A value of the biaxial strain in the (0001) plane is sought for which Nb2BiSbS4 (P-3m1) has a density of 6.191 g/cm³, within 0.010 g/cm³. The density is calculated with PET-OMat-S using UPET 0.3.1. Runs are limited to the following settings: -1, -0.5, 0, +0.5 and +1 %.

The first run, at +0.5 %, gives 6.132 g/cm³. Because stretching a crystal usually lowers its density, a value that is too low indicates on which side the search should continue. Accordingly, -0.5 % is tried next, and 6.235 g/cm³ is obtained. On a straight line through the last two results the target lies near -0.07 %. This is approximated by 0 %, which gives 6.184 g/cm³. The result agrees with the target, 6.191 g/cm³, to within the tolerance. The search is therefore stopped.

The runs described above are listed below in the order in which they were carried out.

| strain (%) | density (g/cm³) |
|---|---|
| 0.5 | 6.132 |
| -0.5 | 6.235 |
| 0 | 6.184 |